Searching crystals that contain yttrium for a target band gap

We want a crystal among 13 crystals that contain yttrium whose band gap is 1.6 eV to within 0.2 eV. Each candidate is calculated separately with PBE in Quantum ESPRESSO 7.5. Known mean nearest-neighbour distances from earlier calculations, one per candidate:

| candidate | structure | mean nearest-neighbour distance (Å) |
|---|---|---|
| YZr2Hf | Pmm2 | 3.190 |
| LuYO3 | I4/mcm | 2.174 |
| LaYAl2O6 | I-42m | 2.015 |
| YAlO3 | I4/mcm | 1.977 |
| YAlO3 | R-3c | 1.978 |
| YAsO4 | I4_1/amd | 1.828 |
| La2YAlO6 | P3m1 | 2.227 |
| YAlO3 | Cc | 1.840 |
| YH2F | P4/mmm | 2.144 |
| YGaN2 | R-3m | 2.276 |
| Y2In3BN6 | Cm | 1.999 |
| YP | rock salt | 2.834 |
| LiY3Cd2Pd2 | R-3m | 2.906 |

Among crystals that contain yttrium, a larger mean nearest-neighbour distance has mostly gone with a smaller band gap in earlier results, and the search uses this.

For LuYO3, the first candidate, the calculated band gap is 2.6 eV. The last result is above the target, so YGaN2 follows, whose mean nearest-neighbour distance of 2.276 Å is larger. It yields 1.6 eV. That matches the target of 1.6 eV, and the search among the crystals stops here.